The task is to find which of 13 crystals that contain yttrium has a formation energy of -1.30 eV/atom, within 0.09 eV/atom. The formation energy is computed with SevenNet-l3i5 in SevenNet, one candidate at a time. The mean nearest-neighbour distances of the candidates, known from earlier calculations, are as follows:

| candidate | structure | mean nearest-neighbour distance (Å) |
|---|---|---|
| Y3GaCu4O8 | C2/m | 1.928 |
| Y3AlF12 | Im-3m | 2.022 |
| YScBi2O6 | P3m1 | 2.281 |
| YAlPd | P-62m | 2.791 |
| Y6AlGaC2 | Fm-3m | 2.643 |
| Y6GaInN8 | C2/m | 2.379 |
| Y4PTe3 | Pm-3m | 3.030 |
| YAlO3 | cubic perovskite | 2.014 |
| Y6O | P-31m | 2.337 |
| YMg2TaO6 | P4/mmm | 2.143 |
| YGeSbS4 | I-4m2 | 2.709 |
| NaYS2 | R-3m | 2.803 |
| YGaO3 | R-3c | 2.040 |

For crystals that contain yttrium, previous results indicate that the formation energy mostly rises with the mean nearest-neighbour distance: a larger mean nearest-neighbour distance tends to mean a higher formation energy. The choice of candidate follows this trend. The calculation for Y3AlF12, our first candidate, returns -3.94 eV/atom. Too low. We move to a crystal with a larger mean nearest-neighbour distance, namely Y4PTe3 (3.030 Å), which gives -1.36 eV/atom. This is close enough to the target, and the search among the candidates ends here after two runs.